**Search over strain along [001] under uniaxial stress for the volume per atom of SrZrTiPbO6 (P4mm)**

Calculations with MACE-MPA-0 in MACE determine the strain along [001] under uniaxial stress at which the volume per atom of SrZrTiPbO6 (P4mm) comes to 14.072 Å³, within 0.020 Å³. Runs are available only at -3, -1.5, 0, +1.5 and +3 %.

Starting at 0 % gives a value of 13.865 Å³. It is known that stretching a crystal usually gives it more volume. The value so far being too low, +1.5 % was chosen next and gave 13.960 Å³. A linear estimate points to roughly +3.3 %, so the next run is at the nearest setting, +3 %. It gives 14.058 Å³. The target of 14.072 Å³ is met within the tolerance, and the search is complete.